At which share of Sc replaced by Ga does the density of ScN (zinc blende) reach 3.6 g/cm³, to within 0.1 g/cm³? Calculations with PBEsol in VASP are used to find out. The choice of settings is limited to 0, 25, 62.5, 75 and 100 %, and no further values can be calculated.

The search starts at 0 %. The result there is 3.4 g/cm³. With the first run already at an end of the range and its value too low, there was just one direction left to go. Moving that way to 25 % gave 4.0 g/cm³. The target of 3.6 g/cm³ lies between the results for 0 % and 25 %, which are neighbouring settings, yet neither result falls within the tolerance. The closer of the two is 0 %, with 3.4 g/cm³. A straight line between the two results reaches the target at about 8 %.